### A numerical search through crystals of four elements for a wanted band gap

Aim: a crystal among 13 crystals of four elements with a band gap of 0.571 eV, within 0.060 eV. Method: PBEsol in VASP 6.6.1, one candidate at a time. Earlier calculations give the following formation energy for the candidates.

| candidate | formation energy (eV/atom) |
|---|---|
| WSnH2O6 (R-3) | -1.507 |
| Cs2TeI3Br3 (R3m) | -1.136 |
| TaCu3As2I2 (Cc) | -0.081 |
| MgAl4SnO8 (C2/m) | -2.510 |
| Co3PtRu2Si3 (Amm2) | -0.297 |
| Nb3Pd4WSi4 (Pm) | -0.646 |
| Cd4Hg2TeSe5 (P3m1) | -0.411 |
| LuScBiP (P2/m) | -1.113 |
| Sc2AlInN4 (I4/mmm) | -1.231 |
| MnSnPN (P3m1) | 0.035 |
| Zn2Cd5Se6S (R3m) | -0.578 |
| KYSn2O6 (Amm2) | -2.166 |
| CdSiTeC (R3m) | 0.641 |

Among crystals of four elements, a higher formation energy has mostly gone with a smaller band gap in earlier results. I let this guide my choice.

1. My first calculation is for Co3PtRu2Si3. It gives 0.000 eV.
2. The last value is too low. I continue with Cs2TeI3Br3, whose formation energy of -1.136 eV/atom is lower, and get 1.573 eV.
3. From a straight line through the previous two points, I expect the target at a formation energy of roughly -0.602 eV/atom. I calculate Zn2Cd5Se6S (-0.578 eV/atom), the nearest one left, and obtain 0.558 eV.

With this crystal the target is met, and I end the search after three runs.